Using GPAW with PBEsol, runs for KNaAl2Ge2 (P4mm) at different values of pressure are made until the lattice parameter c comes within 0.040 Å of 7.914 Å. Available settings for the runs: 0, 2, 4, 6 and 8 GPa, and no others.

First run at 4 GPa: 7.440 Å. With the value too low and the fact that pressure usually shortens the lattice parameters, 0 GPa is the next setting to run. It yields 7.923 Å. That is within tolerance, so the search stops here. By interpolation, the setting for exactly 7.914 Å is about 0.07 GPa.